## The reflectance at 589 nm of crystals that contain barium and the search for a given value

Using PBEsol in VASP, I calculated the reflectance at 589 nm for one candidate at a time, to find which of 13 crystals that contain barium reaches 36.80 % within 0.50 %.

For each candidate, the minimum direct gap has been calculated previously and is given in the following table.

| candidate | minimum direct gap (eV) |
|---|---|
| BaHfN2O8 (P-3m1) | 3.1 |
| Ba2TaBiO6 (R-3) | 2.5 |
| BaO (NiAs type) | 2.4 |
| BaTa2Bi2O9 (I4/mmm) | 2.4 |
| BaHfP2O8 (P-3m1) | 4.6 |
| BaHfAs2O8 (P-3m1) | 3.8 |
| Ba3PdO4 (I4/mmm) | 2.2 |
| Ba3SnO4 (Amm2) | 2.3 |
| Ba3PbO4 (Amm2) | 2.4 |
| Ba2TaBiO6 (C2/m) | 2.4 |
| BaHfSb2O8 (P-3m1) | 2.4 |
| BaSrSb2O6 (Cm) | 1.7 |
| BaTiO3 (P4mm) | 2.2 |

To choose the next candidate, I relied on earlier results for crystals that contain barium: those with a larger minimum direct gap mostly show a lower reflectance at 589 nm. The search began with BaO, which gave 16.11 %. This value is too low. A smaller minimum direct gap was called for, so I chose BaSrSb2O6, at 1.7 eV, which gave 36.83 %. The search can stop here, as this crystal matches the target value, 36.80 %.